Which of 10 crystals of space group Fd-3m has an elastic constant C11 of 230.2 GPa, within 7.0 GPa? The elastic constant C11 is calculated for one candidate at a time, with r2SCAN in the unnamed code.

For each candidate, the formation energy is already known from earlier calculations. The values are:

<table>
<tr><th>candidate</th><th>formation energy (eV/atom)</th></tr>
<tr><td>SnS2</td><td>-0.51</td></tr>
<tr><td>VAgO3</td><td>-1.69</td></tr>
<tr><td>LiAl</td><td>-0.20</td></tr>
<tr><td>Ge3Sb4</td><td>0.35</td></tr>
<tr><td>TaAgO3</td><td>-2.17</td></tr>
<tr><td>LiZn</td><td>-0.21</td></tr>
<tr><td>AgNbO3</td><td>-2.01</td></tr>
<tr><td>AgSbO3</td><td>-1.15</td></tr>
<tr><td>Ti2C</td><td>-0.80</td></tr>
<tr><td>AgPO3</td><td>-1.31</td></tr>
</table>

Earlier results for crystals of space group Fd-3m show a trend. Those with a higher formation energy mostly have a lower elastic constant C11. This guides the choice of the next candidate.

1. Candidate 1 is Ge3Sb4. The calculated elastic constant C11 is 53.9 GPa.
2. The result is below the target. AgSbO3 has a lower formation energy (-1.15 eV/atom) and is tried next. It gives 233.2 GPa.

The target was 230.2 GPa. This crystal meets it. No further candidates are needed.